Target: an ionisation energy of 4.705 eV, within 0.020 eV. Candidates: 12 films that contain indium. Each is calculated in turn with PBEsol+D3, using GPAW 26.7.0. Relaxation of the structures was done first, with PBE. Known band gaps of the candidates, from earlier calculations:

```
candidate         crystal structure    film  band gap (eV)
In3AsP2(100)                  I-4m2   6.4 Å          0.582
InCuO2(11-20)                  R-3m  10.1 Å          0.197
GaInAs2(11-20)                  R3m   8.4 Å          0.926
GaIn2AsP2(010)                 Imm2   8.3 Å          0.919
InCuSe2(110)                  I-42d   8.3 Å          0.571
GaInSbAs(11-20)                 R3m   8.8 Å          0.768
AlIn2AsP2(11-20)               P3m1   4.2 Å          1.902
AlGaInAs3(11-20)               P3m1   8.3 Å          1.149
CuInS2(110)                   I-42d   5.9 Å          0.890
GaIn4As5(010)                  Imm2  10.8 Å          0.600
In3Sb2As(100)                  Imm2   6.9 Å          0.388
In2AsP(11-20)                   R3m  10.7 Å          0.752
```

For films that contain indium, a larger band gap has mostly gone with a higher ionisation energy in earlier results, and the choice follows this. The first candidate is InCuSe2(110). Its ionisation energy comes out as 5.062 eV. Since the value is too high, the next candidate has a smaller band gap: InCuO2(11-20), with 0.197 eV. Result: 4.699 eV. This is the crystal sought, and the search stops here after two runs.